Using VASP with LAK, we screen 12 crystals that contain lead one by one for a minimum direct gap of 3.1 eV within 0.1 eV. Before these calculations, each structure was relaxed with PBE. The table gives the known mean atomic mass of every candidate.

```
candidate         structure  mean atomic mass (u)
ZrTiPb2O6            P4/mmm                 64.95
Pb2SeS                 R-3m                131.36
Cs2PbF6               Fm-3m                 65.22
HfTiPb2O6              Amm2                 73.68
Pb5Te3SeS              I4mm                152.98
HfPbO3     cubic perovskite                 86.74
SnPb2Se3              P-3m1                128.34
PbZrO3     cubic perovskite                 69.28
SrPbF4                 R-3m                 61.80
PbTiO3                 I4/m                 60.61
Pb3TeSe2               Immm                151.19
HfAl2PbO6              Imm2                 53.56
```

Guided by earlier results, in which crystals that contain lead with a higher mean atomic mass mostly show a smaller minimum direct gap, the search proceeds accordingly.

First, Pb2SeS is calculated: 1.1 eV.

This is too low, so a crystal with a lower mean atomic mass follows: HfPbO3 (86.74 u), giving 3.1 eV.

This is the crystal sought, found after two runs.